The aim here is to find the biaxial strain in the (010) plane for which Cs2Pb2Br5Cl (Fmm2) has a volume per atom of 37.71 Å³, within 0.07 Å³, using PBEsol calculations in Quantum ESPRESSO 7.5. Runs are limited to -2.4, -1.6, -0.8 and 0 %, and no intermediate settings are available.

A first calculation is made at −1.6 % and gives 37.24 Å³. So far the value is too low. It is known that stretching a crystal usually gives it more volume. The search therefore moves to 0 %, which gives 38.17 Å³.

A linear estimate from the last two results places the target near −0.79 %. We therefore run at −0.8 %, the closest available setting, and obtain 37.70 Å³. The deviation from the target is now within the tolerance. In all, three runs were made.